Volume per atom of Ga4SbN3 (P3m1) as a function of pressure

The aim is to find the pressure at which Ga4SbN3 (P3m1) has a volume per atom of 15.15 Å³ to within 0.02 Å³. Each run is an r2SCAN+rVV10 calculation in VASP 6.6.1. Calculations are available only at 0, 0.5, 1 and 2 GPa.

We start at 0 GPa and obtain 15.25 Å³.
The value so far is too high. Since pressure lowers the volume per atom, the next run uses 1 GPa, which gives 15.04 Å³.
A linear estimate from the last two points gives about 0.48 GPa. The closest setting available, 0.5 GPa, gives 15.14 Å³.
This meets the target within the tolerance, which ends the search.